The bulk modulus of 12 crystals that contain aluminium is calculated one by one with PBE in GPAW until one comes within 6 GPa of 165 GPa. The table below collects the formation energy of the candidates, as found in earlier calculations.

```
candidate           formation energy (eV/atom)
Al4Sb3As (P-43m)                       -0.2336
AlInS3 (R-3)                           -0.7835
Al4SbAsP2 (P-42m)                      -0.4316
Al3PN2 (Cmc2_1)                        -0.9778
AlInAs2 (P-4m2)                        -0.3551
ScAlO3 (R-3)                           -3.1922
Sc2AlInN4 (Cmmm)                       -1.0542
AlGaAg2Te4 (I-4)                       -0.3283
Al3Co (Cu3Au type)                     -0.2115
Al3InP4 (P-43m)                        -0.5309
Al3InAs4 (P-43m)                       -0.4151
Al2AsP (P3m1)                          -0.5475
```

Since earlier results for crystals that contain aluminium show that those with a higher formation energy mostly have a lower bulk modulus, the formation energy of each candidate offered a guide to where its bulk modulus would lie.

Starting with Al4SbAsP2, the calculation gives 68 GPa. With the value too low, a candidate with a lower formation energy follows. Sc2AlInN4, whose formation energy is -1.0542 eV/atom, gives 193 GPa. A straight line through the last two results puts the target at a formation energy of about -0.9147 eV/atom. Of the candidates left, Al3PN2 comes nearest (-0.9778 eV/atom), and it gives 145 GPa. For reference, the formation energy sought lies in the interval from -1.0542 eV/atom to -0.9778 eV/atom, as follows from the results so far and the rule used to choose candidates. The untried candidates all lie outside this interval. The search therefore closes without a match, and the closest computed value is 145 GPa, for Al3PN2.